# Band gap across crystals that contain tin: finding a suitable candidate

We look among 9 crystals that contain tin for one with a band gap of 0.69 eV, to within 0.10 eV. Each candidate is calculated separately with mBJ in VASP 6.6.1. Before these calculations, all structures had been relaxed with PBEsol.

The mean atomic mass is already known for every candidate and is listed below.

| candidate | mean atomic mass (u) |
|---|---|
| Rb2SnI6 (Fm-3m) | 116.78 |
| SnSiO4 (I4_1md) | 35.13 |
| OsSnS (Pmn2_1) | 113.67 |
| SiSn6O8 (P6_3mc) | 57.89 |
| ZrSnPb2O6 (P4/mmm) | 72.03 |
| TiMn2SnO6 (R3) | 37.24 |
| HfSiGeSnO8 (Pmmm) | 43.83 |
| ZrSi2SnO8 (I-4m2) | 32.84 |
| RbLaSn2O6 (I-42m) | 55.78 |

We rely on a trend seen earlier for crystals that contain tin: where the mean atomic mass is higher, the band gap is mostly smaller. This helps decide which candidate comes next.

1. The first candidate is SiSn6O8, and its band gap comes out at 2.20 eV.
2. Since the value is too high, the next choice is OsSnS, whose mean atomic mass of 113.67 u is higher. It yields 0.69 eV.

This crystal meets the target of 0.69 eV within the tolerance, so it is the one we were looking for, found after two runs.